To find the biaxial strain in the (001) plane that brings the minimum direct gap of Al4Ga2As3P3 (Pm) to 2.03 eV (within 0.01 eV), I ran a series of HSE06@PBE calculations with GPAW 26.7.0. Before these calculations, the structures had been relaxed with a different method, r2SCAN. The settings available are -1.5, -1, -0.5 and 0 %. No other values can be run.

The run at -1.5 % is the starting point, and it yields 1.92 eV. The first run already used the setting at the end of the range, and the value came out too low. That leaves only the settings on one side to try, so the next run was -0.5 %. It gave 2.03 eV. That is within the tolerance, so the search stops here.